Lattice parameter c of CoNi3SiGe (P3m1) as a function of pressure

At what pressure is the lattice parameter c of CoNi3SiGe (P3m1) equal to 4.936 Å, within 0.004 Å? r2SCAN calculations in VASP 6.6.1 give the answer. Calculations can be done at 0, 3, 6 and 9 GPa and at no other setting.

First run: 0 GPa, result 4.988 Å.
3 GPa comes next, because pressure usually shortens the lattice parameters and the value so far is too high. It gives 4.960 Å.
A linear estimate from the last two runs puts the target near 5.6 GPa. The closest setting, 6 GPa, gives 4.934 Å.
This is within the tolerance of the target, so the search ends.